I want to find which of 10 crystals of three elements has a maximum zone-centre phonon frequency without LO shift of 491.6 cm⁻¹, within 40.0 cm⁻¹. I calculate the maximum zone-centre phonon frequency without LO shift for one candidate at a time with PBE in VASP 6.6.1. Earlier calculations give the following volumes per atom for the candidates:

| candidate | structure | volume per atom (Å³) |
|---|---|---|
| ZrPtP2 | P4/nmm | 16.26 |
| Mg2GaTl | F-43m | 23.44 |
| Sc2Si2O7 | C2/m | 11.82 |
| K3Au3Sb2 | R-3m | 31.93 |
| Zr2HfN3 | I4/mmm | 11.99 |
| MgZn3O4 | I-42m | 12.33 |
| GePbO4 | Cmmm | 12.17 |
| MnGeO4 | Cmmm | 9.64 |
| ScNbH2 | Pmmm | 11.65 |
| HfTi2N3 | P-3m1 | 10.34 |

Earlier results for crystals of three elements show that those with a larger volume per atom mostly have a lower maximum zone-centre phonon frequency without LO shift. I use this to choose the next candidate.

1. First run: K3Au3Sb2, with a maximum zone-centre phonon frequency without LO shift of 179.7 cm⁻¹.
2. That falls short, so I went to a smaller volume per atom with Mg2GaTl (23.44 Å³): 181.7 cm⁻¹.
3. That is too low, so next is a crystal with a smaller volume per atom: ZrPtP2, at 16.26 Å³. It gives 328.5 cm⁻¹.
4. Too low. I moved to MgZn3O4, whose volume per atom is smaller (12.33 Å³), and got 520.0 cm⁻¹.

Close enough to 491.6 cm⁻¹. This is the one.